Search over strain along [100] under uniaxial stress for a target volume per atom in Cd2Ge2AsP3 (C2)

This section determines the strain along [100] under uniaxial stress required for Cd2Ge2AsP3 (C2) to reach a volume per atom of 23.675 Å³ within 0.020 Å³. All runs were performed in UPET at the PET-OMat-S level. Runs can be carried out at -2, -1, 0, +1 and +2 % and at no other settings.

Starting at 0 % gave 23.884 Å³. As the result is too high and stretching a crystal usually gives it more volume, the search was moved accordingly. With -1 %, 23.780 Å³ was obtained. A linear estimate from the last two results places the target near -2.0 %. The closest available setting is -2 %, which gave 23.676 Å³. With this result inside the tolerance, the search was concluded after three runs.

All runs described above are listed in the following table in the order in which they were carried out.

| strain (%) | volume per atom (Å³) |
|---|---|
| 0 | 23.884 |
| -1 | 23.780 |
| -2 | 23.676 |